### Locating a given minimum direct gap among crystals that contain selenium

The aim is to identify, among 10 crystals that contain selenium, a crystal whose minimum direct gap is 1.845 eV to within 0.060 eV. Candidates are calculated one after another with LDA (VWN) using FLEUR. Structural relaxation was carried out separately, with r2SCAN, before the properties were computed.

The candidates and their known mean atomic mass are as follows.

```
candidate            mean atomic mass (u)
Be3HgSe2S2 (Pmm2)                   56.21
MgSe (rock salt)                    51.64
Zn3Cd3Se2S4 (P3m1)                  68.30
ZnSe (P4_2/mnm)                     72.18
CaCu2SiSeS3 (Cm)                    46.30
Be4Te3Se (P-4m2)                    62.23
Cd4Se3S (P-43m)                     89.83
K2Se (antifluorite)                 52.39
BaSe3 (P-42_1m)                     93.56
Ge2Sn2Te3Se (Cm)                   105.56
```

In earlier results for crystals that contain selenium, the minimum direct gap was mostly smaller when the mean atomic mass was higher. This tendency is used to select among the candidates. Cd4Se3S is taken first. Its minimum direct gap comes out as 0.382 eV. This result is too low. A crystal with a lower mean atomic mass is therefore next. This is MgSe, with a mean atomic mass of 51.64 u. It gives 2.306 eV. The straight line through the two most recent results reaches the target at a mean atomic mass of about 60.79 u. Be4Te3Se, whose mean atomic mass of 62.23 u is nearest, yields 1.817 eV. The search therefore ends with this crystal, having required three runs in total.